This brief searches 10 crystals that contain tin for one whose band gap is 6.197 eV, to within 0.200 eV. Each candidate is calculated in turn with GLLB-SC, using GPAW. The structures used here come from an earlier relaxation with HSE06.

The table below lists the mean atomic mass of each candidate, which is already known.

```
candidate   structure  mean atomic mass (u)
Ba2SnO4        I4/mmm                    65
Ba2TiSnO6       Fm-3m                    54
Cu2ZnSnS4         I-4                    55
SrSnO3           Imma                    51
ZrSnO4           C2/m                    46
MgSnPbSe3        P3m1                    98
Li8ZrSnO8        Amm2                    22
SnS2            Fd-3m                    61
ZnSnAsP    I2_12_12_1                    72
TiSnO4          I-4m2                    38
```

Within crystals that contain tin, those with a higher mean atomic mass have mostly shown a smaller band gap in earlier results, and this guides the search. First in line is SnS2, with a calculated value of 2.506 eV. The result lies below the target. The next candidate therefore has a lower mean atomic mass: Li8ZrSnO8, at 22 u, which gives 6.237 eV. With this result, the search has found its crystal after two runs.